Searching crystals that contain magnesium for a given effective hole mass

The aim is to find, among 13 crystals that contain magnesium, one with an effective hole mass of 0.931 mₑ, within 0.080 mₑ. Candidates are calculated one by one with HSE06 in the unnamed plane-wave code.

Earlier calculations give the minimum direct gap of each candidate:

\begin{tabular}{lr}
\hline
candidate & minimum direct gap (eV) \\
\hline
MgSe (zinc blende) & 3.60 \\
MgCu2SiSe2S2 (Fmm2) & 2.40 \\
MgCdS2 (P3m1) & 3.02 \\
MgAs2O6 (C2/m) & 4.85 \\
MgSnAsP (R3m) & 0.44 \\
MgNb2O6 (C2/m) & 5.63 \\
Mg2GeSnS6 (R3) & 2.27 \\
MgHgTe2 (I-42d) & 1.58 \\
MgBeSi2As4 (I-4) & 1.78 \\
Mg2C (antifluorite) & 2.34 \\
Ba4MgO5 (I4/m) & 3.67 \\
Mg2SiGeSe6 (R3) & 1.30 \\
MgHgS2 (P3m1) & 1.73 \\
\hline
\end{tabular}

Earlier results for crystals that contain magnesium suggest that a larger minimum direct gap usually comes with a larger effective hole mass. The search uses this.

1. For MgNb2O6, the first candidate, the effective hole mass comes out as 2.342 mₑ.
2. The result exceeds the target, so a crystal with a smaller minimum direct gap follows. MgCdS2, with 3.02 eV, gives 0.576 mₑ.
3. By a straight line through the two latest results, the target lies near a minimum direct gap of 3.54 eV. MgSe, at 3.60 eV, is nearest and gives 0.533 mₑ.
4. The result for MgSe moved away from the target, against the rule of thumb. So the minimum direct gap is not all that counts. The search continues. Since the value is too low, MgAs2O6 is tried next for its larger minimum direct gap of 4.85 eV. It gives 2.591 mₑ.
5. A straight line through the last two results puts the target at a minimum direct gap of about 3.84 eV. Ba4MgO5 comes nearest among those left, at 3.67 eV, and gives 0.949 mₑ.

This crystal meets the target of 0.931 mₑ, and the search ends after five runs.